### Selecting crystals that contain gallium by minimum optical phonon frequency

Goal: find, among 12 crystals that contain gallium, a crystal whose minimum optical phonon frequency is within 3.00 cm⁻¹ of 91.63 cm⁻¹. The minimum optical phonon frequency of each candidate is calculated separately with r2SCAN in the unnamed plane-wave code.

Earlier calculations already provide the mean nearest-neighbour distance for each candidate. These values are:

```
candidate   structure  mean nearest-neighbour distance (Å)
Al2Ga2SbP3       Amm2                                 2.40
Ga7Sb3As4         R3m                                 2.50
Al4GaSb5          I-4                                 2.67
GaIn6P7           R3m                                 2.51
MgAlGaSe4         I-4                                 2.43
GaP          wurtzite                                 2.36
GaAgO2       P6_3/mmc                                 2.02
AlGaSbN          Pmm2                                 2.13
LiGaSnS4          I-4                                 2.32
GaN          wurtzite                                 1.95
Ba2GaSbO6      P4/mmm                                 2.14
GaAgSnS4          I-4                                 2.34
```

Earlier results for crystals that contain gallium show that those with a larger mean nearest-neighbour distance mostly have a lower minimum optical phonon frequency. This guides the choice of candidates.

The first candidate is Al4GaSb5, with a minimum optical phonon frequency of 79.44 cm⁻¹.

That is too low, so a crystal with a smaller mean nearest-neighbour distance comes next: Ga7Sb3As4, with a mean nearest-neighbour distance of 2.50 Å. It gives 30.89 cm⁻¹.

Against expectation, Ga7Sb3As4 moves the result away from the target. The mean nearest-neighbour distance is therefore not the only factor, and further candidates follow. To bring the value up, AlGaSbN is chosen for its smaller mean nearest-neighbour distance of 2.13 Å. It yields 100.49 cm⁻¹.

From a straight line through the last two points, the target lies at a mean nearest-neighbour distance of about 2.18 Å, so Ba2GaSbO6, the nearest remaining candidate at 2.14 Å, is next and gives 91.17 cm⁻¹.

This crystal fits the requirement within the tolerance, which completes the search after four runs.